Screening crystals that contain iodine for a given volume per atom

Among 13 crystals that contain iodine, which one comes to a volume per atom of 15.08 Å³, within 0.80 Å³? To find out, PET-MAD-S 1.6 calculations are run in UPET 0.3.1, one crystal at a time. For every candidate the mean atomic mass is known in advance. It is given in the table below.

| candidate | mean atomic mass (u) |
|---|---|
| Al4Se2SI (Cm) | 53.10 |
| Cs3RbLi2In2I12 (R3m) | 112.53 |
| Cs2AlCuI6 (Fm-3m) | 111.77 |
| KIO3 (P2_1/m) | 42.80 |
| NaIO2F2 (Cmcm) | 36.65 |
| Ba2IBrF2 (P4mm) | 86.58 |
| InAuIN (I2_12_12_1) | 113.17 |
| CaCdAsI (Pmm2) | 88.58 |
| Ni2PI (Cm) | 68.81 |
| Cu4I3Br (P-43m) | 89.35 |
| Cs2TiWI6 (P-3m1) | 125.89 |
| Rb6IBr5 (C2/m) | 86.60 |
| CuAg2TeS3I (Cm) | 78.75 |

Earlier results for crystals that contain iodine show that those with a higher mean atomic mass mostly have a larger volume per atom. This guides the choice of the next candidate. We start with CaCdAsI. Its volume per atom comes out as 38.24 Å³. The result is too high. We move to a crystal with a lower mean atomic mass, NaIO2F2 (36.65 u), which gives 15.49 Å³. That matches the target 15.08 Å³ within the tolerance, and the search ends after two runs.